There are 11 candidates, all of them crystals that contain ruthenium. We want one with a density of states near the Fermi level of 0.27 states/eV per atom, accurate to 0.05 states/eV per atom. The calculations use PBE, run in Quantum ESPRESSO.

Earlier calculations provide one number per candidate, the mean nearest-neighbour distance. The table shows them.

```
candidate  structure  mean nearest-neighbour distance (Å)
RuWO5           Amm2                               1.8956
PtRu2          P-62m                               2.6984
RuWN2       P6_3/mmc                               2.1525
Ta2NbRu3      P4/mmm                               2.7107
Ni2CuRu        P-6m2                               2.5433
BaSrRu2O6      Fm-3m                               2.1689
Co3NiRu4      P4/mmm                               2.5354
Ba2TiRuO6       Amm2                               2.1374
VRuO3            R3c                               1.9590
TaCoRuMo        Pmmm                               2.6930
Nb2AgRu3        R-3m                               2.7205
```

We can use a trend found in earlier results for crystals that contain ruthenium. In these crystals, the density of states near the Fermi level is mostly higher where the mean nearest-neighbour distance is larger. That guides our choice.

First we take Ni2CuRu. Its density of states near the Fermi level is 1.12 states/eV per atom.

Too high. Next comes RuWO5, with a smaller mean nearest-neighbour distance of 1.8956 Å. It yields 0.26 states/eV per atom.

That is close enough to 0.27 states/eV per atom. This crystal is our answer.